The strain along [11-20] under uniaxial stress at which CaMn2BiSb (P3m1) reaches a given uniaxial stress

The question here is what strain along [11-20] under uniaxial stress brings the uniaxial stress of CaMn2BiSb (P3m1) to -0.469 GPa, within 0.050 GPa. Runs with LDA in VASP are used to find it. Calculations exist at -1.6, -0.8, +0.8 and +1.6 %. Settings in between were not run.

A first run is made at +0.8 %. It gives 0.267 GPa. At this point the value is too high. The search continues on the side given by the fact that more stretching needs more tensile stress, which leads to -1.6 % and a result of -0.452 GPa. The result is within the tolerance, so the search stops here.